**Biaxial strain in the (0001) plane needed for a given density in Ga5As3P2 (R3m)**

Calculations with PET-OMAD-S, run in UPET 0.3.1, were used to find the biaxial strain in the (0001) plane that brings the density of Ga5As3P2 (R3m) to 5.22 g/cm³, allowing a deviation of 0.02 g/cm³. Calculations for this entry are available only at -4.5, -3, -1.5 and 0 %.

The first run, at 0 %, gives 4.88 g/cm³.

The value so far is too low, and since stretching a crystal usually lowers its density, the next setting to try is -1.5 %, which gives 4.99 g/cm³.

A linear estimate from the last two results puts the target near -4.6 %, so the next run is at -4.5 %, the closest setting available, and gives 5.22 g/cm³.

This result lies within the tolerance, and the search ends.

For reference, every run mentioned so far appears below, in the sequence in which it was performed.

\begin{tabular}{lr}
\hline
strain (\%) & density (g/cm³) \\
\hline
0 & 4.88 \\
-1.5 & 4.99 \\
-4.5 & 5.22 \\
\hline
\end{tabular}